The question addressed here is which of 14 crystals of space group I-4m2 has a longitudinal speed of sound of 5.423 km/s, within 0.100 km/s. The longitudinal speed of sound is calculated with GFN1-xTB in tblite 0.8.0, one candidate at a time. The following table lists the volume per atom of the candidates, taken from earlier calculations.

```json
[
  {"candidate": "Al5As2P3", "volume per atom (Å³)": 21.5},
  {"candidate": "Ga3As2P", "volume per atom (Å³)": 23.5},
  {"candidate": "Ga3AsP2", "volume per atom (Å³)": 23.0},
  {"candidate": "Si2Sn", "volume per atom (Å³)": 25.1},
  {"candidate": "Si4SnC5", "volume per atom (Å³)": 11.7},
  {"candidate": "AlIn2P3", "volume per atom (Å³)": 24.6},
  {"candidate": "Al2GaAsP2", "volume per atom (Å³)": 21.8},
  {"candidate": "In3AsP2", "volume per atom (Å³)": 27.0},
  {"candidate": "Ga5As4P", "volume per atom (Å³)": 23.7},
  {"candidate": "Ga2InAs3", "volume per atom (Å³)": 24.5},
  {"candidate": "AlIn2AsP2", "volume per atom (Å³)": 24.8},
  {"candidate": "AlGa2AsP2", "volume per atom (Å³)": 22.5},
  {"candidate": "B5SbAs2P2", "volume per atom (Å³)": 13.2},
  {"candidate": "AlGa4As5", "volume per atom (Å³)": 23.5}
]
```

For crystals of space group I-4m2, earlier results indicate that the longitudinal speed of sound is mostly lower where the volume per atom is larger. The choice of the next candidate follows this. The first crystal calculated is Ga3AsP2, with the result 5.189 km/s. As the value falls short of the target, the next candidate is chosen with a smaller volume per atom. This is AlGa2AsP2 (22.5 Å³), which yields 5.480 km/s. The search is complete, since this crystal meets the target, 5.423 km/s.